We want to know at which shear strain between [1-100] and [11-20] the band gap of Al4C3 (R-3m) reaches 1.59 eV, within 0.02 eV. We answer this with r2SCAN calculations in VASP 6.6.1. Runs are available at 0, +1.2, +2.4 and +3.6 % and at no other settings.

At +3.6 %, the starting point, the calculation yields 1.36 eV. With the starting setting at the edge of what is available and its result below the target, the search can only proceed in one direction. It moves to +1.2 %, where the calculation returns 1.59 eV. That is within the tolerance, and the search stops here, after two runs in total.